# Finding the strain along [11-20] under uniaxial stress that gives ZrRuN2 (R-3m) a set density

The task was to find the strain along [11-20] under uniaxial stress that brought the density of ZrRuN2 (R-3m) to 8.888 g/cm³, within 0.010 g/cm³. Calculations were done with PBEsol in VASP. The available runs covered -3, -1.5, 0, +1.5 and +3 % and no other settings.

A first run at 0 % gave 8.834 g/cm³. The value was too low. Since stretching a crystal usually lowers its density, the next run used -3 %, which gave 8.939 g/cm³. A straight line through the last two runs reached the target at about -1.5 %. The nearest available setting was -1.5 %, which gave 8.888 g/cm³. The value was within the tolerance, which ended the search.

The following table records each run in the sequence in which it was performed.

| strain (%) | density (g/cm³) |
|---|---|
| 0 | 8.834 |
| -3 | 8.939 |
| -1.5 | 8.888 |